I am searching for the strain along [001] under uniaxial stress that brings the volume per atom of Ni3Pd (Cmmm) to 12.169 Å³, within 0.004 Å³. Each run is a PBE calculation in VASP. I can only run the calculations at -1, -0.5, 0, +0.5 and +1 %.

At 0 % the result is 12.149 Å³. Result is too low. From physics, stretching a crystal usually gives it more volume. Next I ran +0.5 %, and it gave 12.171 Å³. Close enough to 12.169 Å³. Search done. Between the runs, an interpolation puts exactly 12.169 Å³ at about +0.455 %.